# Crystals of space group P4mm: locating a crystal with a prescribed elastic constant C44

From 10 crystals of space group P4mm, a crystal with an elastic constant C44 of 59.1 GPa, within 2.0 GPa, was sought. Each candidate was calculated individually with EAM in LAMMPS. Previously calculated values of the mean nearest-neighbour distance for the candidates are summarised below.

| candidate | mean nearest-neighbour distance (Å) |
|---|---|
| CoNiCuPt | 2.5213 |
| FeCo2Ni3 | 2.4993 |
| Co3NiCu5Pt | 2.5224 |
| Co2PdPt | 2.6181 |
| Fe2Co3Cu2Pt7 | 2.6085 |
| Ti7Al4Cu3 | 2.7790 |
| Fe2Ag3Pd3 | 2.7199 |
| Co2Ni2PdPt3 | 2.6004 |
| Ni3Au5 | 2.6346 |
| CoNi2Cu | 2.4889 |

Among crystals of space group P4mm, earlier results showed that the elastic constant C44 was mostly lower where the mean nearest-neighbour distance was larger, and candidates were chosen accordingly.

The first candidate was Co3NiCu5Pt, for which the elastic constant C44 came out as 90.1 GPa.

The next candidate, Ni3Au5, was chosen for its larger mean nearest-neighbour distance of 2.6346 Å, because the previous value was too high. It gave 58.3 GPa.

This value agreed with the target of 59.1 GPa within the tolerance, and the crystal was taken as the one sought.